Selection of a crystal from point defects in crystals that contain selenium for a set change in volume per atom

Among 12 point defects in crystals that contain selenium, a crystal with a change in volume per atom of -0.7 %, to within 0.1 %, was sought. Candidates were calculated one after another with PBE+D3(BJ), using VASP. Values of the distance to the site's neighbours for each candidate were available from earlier calculations and are listed in the following table.

<table>
<tr><th>candidate</th><th>crystal structure</th><th>defect</th><th>mean distance to neighbours (Å)</th></tr>
<tr><td>PtSnSe3S</td><td>P3m1</td><td>N-doped, cell of 24 atoms</td><td>2.2008</td></tr>
<tr><td>ZrSe2</td><td>CdI2 type</td><td>Sn-doped, cell of 27 atoms</td><td>2.7385</td></tr>
<tr><td>NbW2MoSe8</td><td>P-6m2</td><td>Br-doped, cell of 36 atoms</td><td>2.6296</td></tr>
<tr><td>BiSbTeSe2</td><td>R3m</td><td>14.3% As</td><td>3.0009</td></tr>
<tr><td>Pt2TeSe2S</td><td>Pm</td><td>Bi-doped, cell of 24 atoms</td><td>2.7434</td></tr>
<tr><td>TaPtSeS3</td><td>P3m1</td><td>As-doped, cell of 24 atoms</td><td>2.4733</td></tr>
<tr><td>WSe2</td><td>P6_3/mmc</td><td>V-doped, −4.5% biaxial strain in the (0001) plane, cell of 24 atoms</td><td>2.4573</td></tr>
<tr><td>TaSnSe2S2</td><td>P3m1</td><td>25% Cl</td><td>2.6207</td></tr>
<tr><td>W3MoTe4Se4</td><td>Pmm2</td><td>25% Bi</td><td>2.9208</td></tr>
<tr><td>W3Se2S4</td><td>P3m1</td><td>Br-doped, cell of 36 atoms</td><td>2.6423</td></tr>
<tr><td>W2Mo2SeS7</td><td>P3m1</td><td>Te-doped, cell of 48 atoms</td><td>2.7009</td></tr>
<tr><td>TiPt2Se6</td><td>P-3m1</td><td>P-doped, cell of 36 atoms</td><td>2.3824</td></tr>
</table>

In earlier results for point defects in crystals that contain selenium, crystals whose distance to the site's neighbours was larger mostly also had a larger change in volume per atom. Candidates were chosen with this in mind.

The first calculation, for Bi-doped Pt2TeSe2S, yielded 1.1 %. To lower the result, a candidate with a smaller distance to the site's neighbours was selected, namely As-doped TaPtSeS3 (2.4733 Å). It gave -0.7 %. The crystal was therefore the one sought, and the search concluded.